### Setting the strain along [111] under uniaxial stress to reach a wanted density for SiC (zinc blende)

The task: find the strain along [111] under uniaxial stress at which SiC (zinc blende) has a density of 3.18 g/cm³, give or take 0.01 g/cm³. Each trial is a PBEsol calculation run in Quantum ESPRESSO 7.5. The available settings are limited to 0, +1.5, +3 and +4.5 %.

Run one is at 0 % and yields 3.22 g/cm³. The value so far is too high. Since stretching a crystal usually lowers its density, the next setting should be +1.5 %. It gives 3.18 g/cm³. This meets the target of 3.18 g/cm³ within the tolerance, which took two runs in all.